**Finding a target band gap among crystals of space group Cm**

I want to find which of 10 crystals of space group Cm has a band gap of 1.65 eV, within 0.07 eV. I calculate the band gap for one candidate at a time with PBE+D3(BJ) in GPAW 26.7.0. The structures are not relaxed at this level. I took them from a PBE relaxation done beforehand.

I list the known mean atomic mass of every candidate here:

```
candidate     mean atomic mass (u)
ZnCdSeS                      72.21
Ga3In3Sb4AsP                 95.55
Al2SiGeO7                    24.24
Ga2SiGeO7                    32.01
AlGa2InO6                    37.72
In2SiGeO7                    40.21
AlIn2As2P                    72.91
AlB5P6                       22.24
Al6SbAs4P                    51.19
Al4SbAsP2                    45.82
```

From what I have seen before for crystals of space group Cm, the band gap tends to fall as the mean atomic mass rises. I pick candidates on that basis.

Candidate 1 is Ga3In3Sb4AsP. Result: 0.00 eV.

Too low. I moved to Al6SbAs4P, whose mean atomic mass is lower (51.19 u), and got 1.28 eV.

A straight line through the last two results puts the target at a mean atomic mass of about 38.37 u. Among those left, AlGa2InO6 comes nearest (37.72 u), and it gives 1.68 eV.

Good enough: this crystal meets the target, and it took three runs.